Tuning the lattice parameter c of Si4SnC5 (I-4m2) by pressure

Calculations with PBEsol, performed in GPAW 26.7.0, are used to determine the pressure at which the lattice parameter c of Si4SnC5 (I-4m2) equals 22.5098 Å to within 0.0400 Å. Calculations are available only at the following settings: 0, 5, 10 and 15 GPa.

The search begins at 0 GPa, where the result is 22.5741 Å. So far the value is too high. It is known that pressure usually shortens the lattice parameters. The search therefore moves to 5 GPa, and the result is 22.3927 Å. The search ends without a setting that satisfies the tolerance. Between the neighbouring settings 0 GPa and 5 GPa the result passes the target of 22.5098 Å, but neither is close enough. The best available is 0 GPa, at 22.5741 Å. Linear interpolation places the target at about 1.8 GPa.